The question here is which of 10 sheets that contain selenium has an electron affinity of 4.94 eV, within 0.05 eV. We calculate the electron affinity for one candidate at a time, using PBE+D3(BJ) in VASP. For each candidate, the band gap from earlier calculations is listed here.

\begin{tabular}{lrr}
\hline
candidate & form & band gap (eV) \\
\hline
Y2Se3 & 2 layers & 1.8 \\
W2MoSe2S4 & single layer & 1.7 \\
HfPt2Se6 & single layer & 0.7 \\
SrSbSe3 & 2 layers & 1.3 \\
Mo2SeS3 & single layer & 1.7 \\
Bi4Se5S & 2 layers & 0.5 \\
MgSbSe3 & 3 layers & 0.9 \\
HfSe2 & parallel, Se over Hf & 0.4 \\
ZrSn3Se8 & 2 layers & 0.3 \\
WMo2Se2S4 & single layer & 1.7 \\
\hline
\end{tabular}

In sheets that contain selenium, as earlier results show, the electron affinity mostly decreases as the band gap becomes larger. This served as our guide in the search.

1. For SrSbSe3, the first candidate, the calculated electron affinity is 4.63 eV.
2. The last result falls short, so we go to MgSbSe3, where the band gap is smaller (0.9 eV). The calculation gives 4.95 eV.

Since this crystal meets the target, we stop here.